# The biaxial strain in the (100) plane at which SiBr4 (P2_1/c) reaches a given effective hole mass

Search for the biaxial strain in the (100) plane that brings the effective hole mass of SiBr4 (P2_1/c) to 2.315 mₑ, within 0.020 mₑ. The values are calculated with LDA in CP2K 2026.2. A relaxation with r2SCAN+D3(BJ) preceded these calculations. The calculations can be done at 0, +0.5, +1 and +1.5 % and at no other setting.

First run: +1.5 %, giving 2.103 mₑ.

A value that is too low at an end setting leaves one direction open. The search takes that direction. +1 % gives 2.172 mₑ.

From the last two runs, a straight line puts the target at about −0.04 %. At 0 % the value is 2.410 mₑ.

The last two runs define a straight line. It hits the target near +0.40 %. The run at +0.5 %, the nearest setting, gives 2.321 mₑ.

The target was 2.315 mₑ. This result is within the tolerance, so the search ends.